### Searching crystals that contain molybdenum for a specified minimum direct gap

Which of 14 crystals that contain molybdenum has a minimum direct gap of 2.094 eV, within 0.100 eV, is determined by calculating the minimum direct gap of one candidate at a time with GLLB-SC in GPAW 26.7.0. Structural relaxation preceded the calculations and was carried out with rev-vdW-DF2. Known values of the mean atomic mass are available for all candidates and are given in the following table.

<table>
<tr><th>candidate</th><th>mean atomic mass (u)</th></tr>
<tr><td>MoTeSe (P3m1)</td><td>100.8</td></tr>
<tr><td>WMoS4 (P-6m2)</td><td>68.0</td></tr>
<tr><td>WMoTe4 (C2/m)</td><td>131.7</td></tr>
<tr><td>MoTeSe (P-6m2)</td><td>100.8</td></tr>
<tr><td>WMoTe4 (Pmmn)</td><td>131.7</td></tr>
<tr><td>WMoO6 (P2_1/m)</td><td>47.0</td></tr>
<tr><td>WMo3Te3Se5 (P3m1)</td><td>104.1</td></tr>
<tr><td>W3MoSe4S4 (Pmm2)</td><td>91.0</td></tr>
<tr><td>MoS2 (R3m)</td><td>53.4</td></tr>
<tr><td>Mo2TeSeS2 (P3m1)</td><td>77.1</td></tr>
<tr><td>MoSiN2Cl4 (Amm2)</td><td>36.7</td></tr>
<tr><td>MoO3 (Cmcm)</td><td>36.0</td></tr>
<tr><td>W2Mo2Te7Se (Pm)</td><td>127.6</td></tr>
<tr><td>WMoTe2SeS (P3m1)</td><td>107.7</td></tr>
</table>

Earlier results show that for crystals that contain molybdenum the minimum direct gap is mostly smaller when the mean atomic mass is higher. The choice of candidates follows this trend.

The search begins with WMoTe4 (Pmmn), which gives 1.217 eV. The result is too low. The next candidate therefore has a lower mean atomic mass: MoTeSe (P3m1), at 100.8 u, which gives 0.772 eV. The result for MoTeSe (P3m1) moved away from the target, contrary to the rule of thumb, so the mean atomic mass alone does not determine the outcome. The search continues. With the value too low, the next choice is WMoO6, whose mean atomic mass of 47.0 u is lower. The calculation gives 3.526 eV. A linear estimate from the last two results puts the target near a mean atomic mass of 75.0 u. The nearest remaining candidate is Mo2TeSeS2 (77.1 u), which yields 0.905 eV. A straight line through the last two results places the target at a mean atomic mass of about 63.4 u. Of the remaining candidates, WMoS4 comes closest, at 68.0 u, and gives 1.821 eV. As the result lies below the target, MoS2 is chosen next for its lower mean atomic mass of 53.4 u. It yields 2.097 eV. The target of 2.094 eV is met by MoS2, which gives 2.097 eV.